The task is to find the share of La replaced by Y at which the mean nearest-neighbour distance of LaCuO2 (R-3m) reaches 1.959 Å, within 0.002 Å. This is determined by calculations with r2SCAN in the unnamed code. Calculations are available only at the following settings: 0, 33.3, 66.7 and 100 %.

The first run, at 33.3 %, gives 1.947 Å.

The result falls short of the target. A second run at 66.7 %, needed to establish the direction, yields 1.937 Å.

Reversing the direction, a run at 0 % gives 1.958 Å.

This is within the tolerance, and the search ends.